Using PBE in CP2K, we determine the shear strain between [11-20] and [1-100] at which WO3 (P6/mmm) attains a minimum direct gap of 1.310 eV, to within 0.007 eV. We compute this quantity only at 0, +1.5, +3 and +4.5 %.

We start at 0 % and obtain 1.399 eV.

Because the first run sits at an extreme setting and its value exceeds the target, every remaining candidate lies on one side. The next run uses +3 % and yields 1.314 eV. This run satisfies the tolerance and completes the search.